W3MoS8 (Pmm2): steering its minimum direct gap with the biaxial strain in the (010) plane

Which biaxial strain in the (010) plane brings the minimum direct gap of W3MoS8 (Pmm2) to 1.342 eV, give or take 0.006 eV? Runs with optB88-vdW in CP2K settle it. Before these calculations, the crystal structures were relaxed with PBE+D3(BJ). The available runs cover -1.5, -1, -0.5 and 0 % and nothing in between.

We start at 0 % and obtain 1.449 eV. An extreme setting was tried first, and the result was too high. The settings on the far side of it do not exist, so the search turns to -1 %. This run gives 1.374 eV. A linear estimate from the last two results points to about -1.43 %. We run the nearest available setting, -1.5 %, and get 1.338 eV. With the target reached within the tolerance, no further runs are needed. In total the search took three runs.